Using PET-MAD-S 1.6 in UPET 0.3.1, we look for the biaxial strain in the (010) plane at which the in-plane stress of ZrTiSi4 (C2/m) equals 2.1 GPa to within 0.2 GPa. Only the settings -1, -0.5, +0.5 and +1 % can be computed, and the search is restricted to these values.

At -0.5 %, the first calculation gives -1.1 GPa.

The result so far is too low, and more stretching needs more tensile stress. On that basis the search continues with +1 %, which returns 2.2 GPa.

This meets the target of 2.1 GPa within the tolerance, so no further runs are needed.

If we interpolate between the runs, the setting for exactly 2.1 GPa comes out at about +0.955 %.